This section determines the pressure for which GaIn2Se2S2 (P3m1) has a lattice parameter a of 3.93 Å, with a tolerance of 0.01 Å. The calculations were done with VASP at the r2SCAN+D3(BJ) level. Only the settings 0, 2, 4 and 8 GPa can be run.

The first run, at 0 GPa, gives 3.98 Å. So far the value is too high. It is known that pressure usually shortens the lattice parameters. The next setting is therefore 4 GPa, which gives 3.88 Å. A straight line through the last two runs reaches the target at about 2.0 GPa. The nearest available setting is 2 GPa, which gives 3.93 Å. The deviation from the target is within the tolerance, which ends the search.